### Screening of crystals with the half-Heusler structure by lattice parameter a

Among 9 crystals with the half-Heusler structure, the one with a lattice parameter a of 5.73 Å, within 0.03 Å, was sought. The lattice parameter a was calculated for one candidate at a time with LDA in GPAW. Each candidate's mean atomic mass, known beforehand, is shown below.

```
candidate,mean atomic mass (u)
AlGaAu,98
ScAuSi,90
RuMoSi,75
MgPtSb,114
CoSiGe,53
NbCoSb,91
TiNiSn,75
NiPdSi,64
MgAuSn,113
```

Earlier results for crystals with the half-Heusler structure show that those with a higher mean atomic mass mostly have a larger lattice parameter a. This relation was used to guide the choice of candidates. The calculation for NbCoSb, taken first, gave 5.85 Å. Too high a result led to the choice of a crystal with a lower mean atomic mass, namely RuMoSi (75 u), which yielded 5.72 Å. With this, the sought crystal was found after two runs in total.